We seek the biaxial strain in the (001) plane for which the birefringence of TiO2 (P4_2/mnm) equals 0.2086 within 0.0030. The calculations are done with r2SCAN+D3(BJ) using the unnamed plane-wave code. Calculations could be carried out at -1, -0.5, 0, +0.5 and +1 % and at no other settings.

The first run, at 0 %, gives 0.2210.

The value is too high. A single run cannot show the trend, so we also run at −0.5 %. That gives 0.2071. The tolerance is met, and the search stops after two runs.